# KBiF6 (P4_2/mcm): the pressure required for a given minimum direct gap

It was to be found at which pressure the minimum direct gap of KBiF6 (P4_2/mcm) comes to 2.34 eV, within 0.01 eV. For this, calculations were run with WC in SIESTA. Calculations are restricted to the settings 0, 2, 4 and 8 GPa, and no others can be run.

First, a run at 8 GPa was made, giving 2.26 eV.

Since the first run already used an extreme setting and its value came out too low, the search could only continue in one direction. The next run was made at 2 GPa, which gave 2.34 eV. The target of 2.34 eV is met within the tolerance, so no further runs were needed.